**Candidate search by bulk modulus across crystals that contain aluminium**

Target: a bulk modulus of 157.81 GPa, within 5.00 GPa, among 13 crystals that contain aluminium. Each candidate is calculated in turn with MACE-MPA-0 in MACE 0.3.16.

Earlier calculations give the volume per atom for every candidate, as listed below.

```
candidate       structure  volume per atom (Å³)
Sc2Al4GaInO12          P1                11.422
Ta4AlTe4Se4         F-43m                25.753
CrAlMoC            P6_3mc                12.157
Al2CS               I-42d                15.078
Al4In3As6P             Cm                25.381
AlGa2Sb3As4P2          Cm                24.693
Zr4Al2CO            P-31m                16.848
KEuAl2Au2              Cm                24.574
Al2Ga2In4SbAs7       Amm2                27.235
MnZnAlCu             P4mm                13.190
HfAlNi6            P4/mmm                12.132
YAlFe3Si         P6_3/mmc                14.685
NbAl5C6              C2/m                10.292
```

Among crystals that contain aluminium, a larger volume per atom has mostly gone with a lower bulk modulus in earlier results, and the search uses this as a guide.

Starting with MnZnAlCu gives a bulk modulus of 119.95 GPa.

With the result too low, the search moves to NbAl5C6, whose volume per atom is 10.292 Å³, a smaller value. It yields 172.74 GPa.

The next choice follows a straight line through the last two results, which reaches the target at a volume per atom near 11.112 Å³. Nearest remaining is Sc2Al4GaInO12 (11.422 Å³), with 155.37 GPa.

Since this crystal fits, the search stops after three runs.